The task: find the biaxial strain in the (010) plane at which HfWO5 (Pmn2_1) has a minimum direct gap of 0.76 eV, give or take 0.01 eV. Calculations with PBE, run in CP2K, will answer it. One detail to keep in mind is that the crystal structures were relaxed with LDA before these calculations were made. In this tutorial, the only settings we can run are -1, -0.5, 0, +0.5 and +1 %.

Starting at 0 %, the result is 0.81 eV. That is too high. With only one run, we do not yet know which way to go, so a second run is made at +0.5 %. It gives 0.79 eV. Using a straight line through the two latest results, the estimate is about +1.25 %. The closest setting we can use is +1 %, and it yields 0.77 eV. Here the result matches the target of 0.76 eV within the tolerance, and the search ends.

Below, each run from the steps above appears once, in the same order as in the text.

```
strain (%)  minimum direct gap (eV)
0                              0.81
0.5                            0.79
1                              0.77
```